We look for the share of In replaced by Ag that gives In2Au (antifluorite) a lattice parameter a of 6.556 Å, to within 0.002 Å, using PET-MAD-S 1.6 in UPET 0.3.1. The setup allows runs at 0, 3.12, 6.25 and 12.5 % and at no other settings.

The run at 12.5 % gives 6.535 Å. The value from the first run, at an end of the range, is too low. The search therefore continues on the remaining side with 6.25 %, and the result is 6.555 Å. The result falls within the tolerance, and the search ends.